We have 14 crystals that contain zirconium and want the one whose density is 5.56 g/cm³, give or take 0.10 g/cm³. Each candidate is calculated separately with MACE-MPA-0+D3(BJ) in MACE 0.3.16.

The table below gives the known mean atomic mass of each candidate.

```
candidate     structure  mean atomic mass (u)
ZrHf2TiO8         P-42m                    52
ZrSiO4             R-3m                    31
Zr3Hf3SN6O2          Cm                    64
ZrSiGe2O8          P3m1                    33
ZrHf2Se2S4         C2/m                    82
Ba2ZrTiO6          Pmm2                    51
LaZrNO2      I2_12_12_1                    55
Zr2SeS3              Cm                    60
ZrHfTiSiO8        I-4m2                    39
Sr2ZrSnO6          C2/m                    48
ZrTiO4            P-4m2                    34
Y2ZrZnO6         P2_1/c                    43
Zr2HfSiO8          C222                    43
ZrSiO4           I4_1md                    31
```

Looking at earlier results for crystals that contain zirconium, the ones with a higher mean atomic mass mostly show a higher density, so the mean atomic mass serves as a guide in the choice.

The first candidate is Ba2ZrTiO6, and its density comes out at 5.96 g/cm³. The result is above the target, so I moved to a crystal with a lower mean atomic mass, namely Sr2ZrSnO6 (48 u). That gives 5.80 g/cm³. Too high. A lower mean atomic mass should help, so Zr2HfSiO8 is next, with a mean atomic mass of 43 u, and it gives 5.55 g/cm³. So this crystal is the one, found after three runs.